**Searching among crystals of space group Amm2 for a crystal with a prescribed effective electron mass**

The task is to identify, among 12 crystals of space group Amm2, a crystal whose effective electron mass equals 0.10 mₑ within 0.02 mₑ. Calculations are performed with PBE in GPAW for one candidate at a time.

For each candidate, the band gap is already known from previous calculations, as the table shows.

```
candidate      band gap (eV)
Cs2Y2Cd2TeSe5            1.9
Mg3Cd5Te8                1.2
AlGaB2N4                 3.1
ZrGeO3                   2.5
KLaHf2O6                 3.6
CaZn3O4                  1.2
TaPb2BiO6                1.8
Na4SeS                   1.4
ZrHf2SnO8                3.0
Hf2SnPbO6                2.3
Zr2HfSnO8                2.8
Ba2CaHf3O9               3.7
```

For crystals of space group Amm2, earlier results indicate that a larger band gap mostly comes with a larger effective electron mass, so the next candidate is picked accordingly.

The first candidate is KLaHf2O6, for which the effective electron mass comes out as 0.77 mₑ. This is too high, so the next candidate should have a smaller band gap. We choose Mg3Cd5Te8, whose band gap is 1.2 eV, and obtain 0.11 mₑ. This crystal thus meets the target within the tolerance, which concludes the search after two runs.